Finding the right band gap among crystals that contain aluminium

Among 11 crystals that contain aluminium, one was sought with a band gap of 6.74 eV, within 0.20 eV. The HSE06@PBE calculations, run in GPAW, took one candidate at a time. The atomic positions and cells came from an earlier relaxation with r2SCAN.

The known mean atomic mass of the candidates is shown in the following table.

| candidate | mean atomic mass (u) |
|---|---|
| AlGaSbAs (R3m) | 73.35 |
| Cs2NaAlF6 (Fm-3m) | 42.98 |
| LiAlO2 (Pna2_1) | 16.48 |
| BaHfAl2O6 (I-42m) | 46.58 |
| AlIn5As2P4 (P3m1) | 72.90 |
| AlGa3In2N6 (P3m1) | 45.82 |
| Mg3Al2N4 (C2/c) | 20.32 |
| Y3AlO6 (Cmc2_1) | 38.97 |
| LaAl2BiO6 (P4/nbm) | 49.78 |
| Al3AsP2 (Cm) | 36.30 |
| Al2InP3 (Pmm2) | 43.62 |

Among crystals that contain aluminium, a higher mean atomic mass had mostly gone together with a smaller band gap in earlier results. The search made use of this. The calculation for Y3AlO6, the first candidate, gave 6.15 eV. With the result too low, the next pick was Al3AsP2, whose mean atomic mass was lower at 36.30 u. It gave 2.52 eV. Contrary to the rule of thumb, Al3AsP2 took the value further from the target. The mean atomic mass alone did not decide the outcome, and the search continued. Since the value was below the target, LiAlO2 was tried next, with a lower mean atomic mass of 16.48 u. The result was 6.86 eV. This crystal met the target, and the search ended there.